Which of 11 crystals of space group P-42m has a band gap of 1.773 eV, within 0.100 eV? The band gap is calculated for one candidate at a time with r2SCAN+rVV10 in VASP. The crystal structures had been relaxed beforehand with a different method, PBEsol. The table below lists the mean atomic masses of the candidates, which are already known.

```
candidate   mean atomic mass (u)
Al2GaBAs4                  54.27
Au8SO3                    137.98
AlGa2InP4                  50.64
Al2GaInN4                  36.82
ScAl2GaN4                  28.08
ScAl2BN4                   20.72
YAl2InN4                   39.21
Hf2TiNbO8                  52.15
TaNbSi2C4                  47.26
AlGa2InAs4                 72.62
Zr3HfO8                    48.35
```

Among crystals of space group P-42m, a higher mean atomic mass has in earlier results mostly gone together with a smaller band gap. The search draws on this tendency.

Starting with ScAl2GaN4, we obtain 3.494 eV. Since the value is too high, the next candidate should have a higher mean atomic mass. For AlGa2InAs4 (72.62 u), the result is 0.933 eV. By a linear estimate from the last two results, the target corresponds to a mean atomic mass near 58.01 u. The closest remaining candidate is Al2GaBAs4 (54.27 u), which yields 0.748 eV. With Al2GaBAs4, the search moves away from the target. The mean atomic mass clearly does not account for everything. We proceed nonetheless. The next candidate, Al2GaInN4, has a lower mean atomic mass of 36.82 u, since the last result was too low. It gives 2.366 eV. The last two results define a straight line. It reaches the target at a mean atomic mass of roughly 43.22 u, so YAl2InN4, at 39.21 u, is next. Its value is 1.757 eV. This value is close enough to the target of 1.773 eV. The search among the crystals ends here.